Finding the biaxial strain in the (001) plane that gives Ba2YCu3O8 (P4/mmm) the right volume per atom

This search looks for the biaxial strain in the (001) plane that brings the volume per atom of Ba2YCu3O8 (P4/mmm) to 11.99 Å³, to within 0.02 Å³, using r2SCAN in the unnamed plane-wave code. Because runs can only be performed at -3, -2, -1 and 0 %, the question comes down to choosing among these settings.

At 0 %, the opening run comes out at 12.29 Å³. So far the result is too high. Physics offers a guide here: stretching a crystal usually gives it more volume. Following that hint, the next run uses -2 % and yields 11.98 Å³. That falls inside the tolerance, which brings the search to a close. To reach exactly 11.99 Å³, interpolation between the runs points to about -1.94 %.